Goal: find the biaxial strain in the (0001) plane that brings the density of BaHgO2 (R-3m) to 6.70 g/cm³, give or take 0.01 g/cm³. Method: PBEsol, code: Quantum ESPRESSO. Runs are possible only at -1.5, -1, -0.5 and 0 %.

The first run, at 0 %, gives 6.56 g/cm³. The current result is too low. It helps to recall that stretching a crystal usually lowers its density. Following that, we moved to -1 %, with a result of 6.65 g/cm³. A linear estimate from the last two runs points to about -1.56 %. We run at the closest available setting, -1.5 %, and get 6.70 g/cm³. This is within the tolerance, and the search is complete after three runs.